## Lattice parameter c of KNaTa2S6 (P4/mmm) and the pressure required for a given value

At what pressure does the lattice parameter c of KNaTa2S6 (P4/mmm) reach 9.5485 Å, within 0.0100 Å? Calculations with PET-OMat-S in UPET are used to answer this. Calculations are available at the following settings only: 0, 2, 4 and 8 GPa.

A first run at 0 GPa gives 9.6902 Å. It is known that pressure usually shortens the lattice parameters. With the current value too high, the appropriate next setting is therefore 4 GPa, giving 9.5512 Å. This falls within the tolerance of the target, so the search ends.